There are 10 germanium-doped crystals to choose from. The target is a maximum gap near the Fermi level of 1.223 eV, with a tolerance of 0.100 eV. The candidates are calculated one after another with r2SCAN in VASP.

Earlier calculations provide the distance to the site's neighbours of all candidates. These values are listed below.

| candidate | crystal structure | defect | mean distance to neighbours (Å) |
|---|---|---|---|
| AlGaIn2As4 | P-42m | Ge-doped, cell of 32 atoms | 2.5335 |
| SiC | P6_3mc | Ge-doped, cell of 32 atoms | 1.9530 |
| AlBiO3 | R3c | Ge-doped, cell of 40 atoms | 1.9043 |
| Si3Sn3N8 | Pm | Ge-doped, cell of 28 atoms | 1.8890 |
| Al3GaSb4 | R3m | Ge-doped, cell of 32 atoms | 2.4853 |
| ScAl2InN4 | I-4 | Ge-doped, cell of 32 atoms | 1.9903 |
| Na3Sb | P6_3/mmc | Ge-doped, cell of 24 atoms | 3.2513 |
| AlIn2As3 | Imm2 | Ge-doped, cell of 30 atoms | 2.5159 |
| AlGa2InP4 | P-42m | Ge-doped, cell of 32 atoms | 2.4405 |
| Mg2Si | antifluorite | Ge-doped, cell of 24 atoms | 2.7459 |

Among germanium-doped crystals, a larger distance to the site's neighbours mostly goes with a smaller maximum gap near the Fermi level. This is known from earlier results. It helps us choose the next candidate.

1. For the first run, I chose Ge-doped Al3GaSb4. Its calculated maximum gap near the Fermi level is 0.919 eV.
2. The result falls short of the target. The next crystal needs a smaller distance to the site's neighbours. Ge-doped ScAl2InN4 fits this with 1.9903 Å. Its result is 2.833 eV.
3. Following a linear estimate, the target should lie at a distance to the site's neighbours of about 2.4067 Å. No remaining crystal is closer to this than Ge-doped AlGa2InP4, at 2.4405 Å. Its result is 1.207 eV.

The result lies within the tolerance. This crystal is the answer, found after three runs.